Which pressure brings the volume per atom of Tl3BiF6 (Fm-3m) to 23.6 Å³, within 0.1 Å³? Calculations with PBE, done in GPAW 26.7.0, settle this. The available settings are 0, 0.5, 1 and 2 GPa. No other setting can be run.

At 0.5 GPa, the first run gives 23.2 Å³. The value is too low. We know that pressure lowers the volume per atom. So we move to 0 GPa. The result is 23.6 Å³. This is close enough. The search stops.